Which of these 11 crystals of space group P-4m2 that contain arsenic has a longitudinal speed of sound of 3.5 km/s, give or take 0.1 km/s? We go through them one by one, computing the longitudinal speed of sound with PET-OMat-S in UPET 0.3.1.

Each candidate's mean nearest-neighbour distance is already known from earlier calculations, and the table below lists them:

| candidate | mean nearest-neighbour distance (Å) |
|---|---|
| Al3CuAs2S2 | 2.38 |
| Al3AsP2 | 2.41 |
| Ga2In4Sb3As3 | 2.67 |
| In6Sb5As | 2.83 |
| Mn2Co2SbAs | 2.43 |
| Ga2SbAs | 2.57 |
| Al2AsP | 2.42 |
| Al3GaSb2As2 | 2.57 |
| In2SbAs | 2.75 |
| Al2SbAs | 2.56 |
| Li2TiCoAs2 | 2.56 |

Earlier results for crystals of space group P-4m2 that contain arsenic show that a larger mean nearest-neighbour distance mostly goes with a lower longitudinal speed of sound, and we use that to pick the next candidate. We start with Al3GaSb2As2, and its longitudinal speed of sound comes out as 4.8 km/s. The result is too high, so a crystal with a larger mean nearest-neighbour distance comes next: In2SbAs, with a mean nearest-neighbour distance of 2.75 Å. It gives 3.7 km/s. Drawing a straight line through the last two points, the target should sit near a mean nearest-neighbour distance of 2.78 Å. The closest remaining candidate is In6Sb5As, at 2.83 Å, which gives 3.5 km/s. This is the one we wanted, and the search ends after three runs.